The question here is simple: which pressure gives LiZnPS4 (I-4) a maximum zone-centre phonon frequency without LO shift of 554.5 cm⁻¹, to within 0.6 cm⁻¹? We answer it step by step with r2SCAN calculations in the unnamed code. Each calculation has to use one of the settings listed here: 0, 0.5, 1 and 2 GPa.

The first run, at 0 GPa, gives 548.0 cm⁻¹.

Because the first run was already at an extreme setting and came out too low, only settings in the other direction remain. We therefore move to 1 GPa, which gives 554.7 cm⁻¹. This lies within the tolerance, so the search is finished after two runs.